At which strain along [111] under uniaxial stress does the volume per atom of CoSi2 (fluorite) come to 12.23 Å³, within 0.01 Å³? Calculations with HSE06 in the unnamed code answer this. Only the settings -3, -2, -1 and 0 % are available for this search.

The initial setting is -1 %, and the result is 12.33 Å³. The current value is too high. It is known that stretching a crystal usually gives it more volume. This points the search to -2 %, and the run there gives 12.28 Å³. The last two runs, joined by a straight line, point to about -3.0 %. The search takes -3 %, the nearest available, and obtains 12.23 Å³. With this result inside the tolerance, the search concludes after three runs.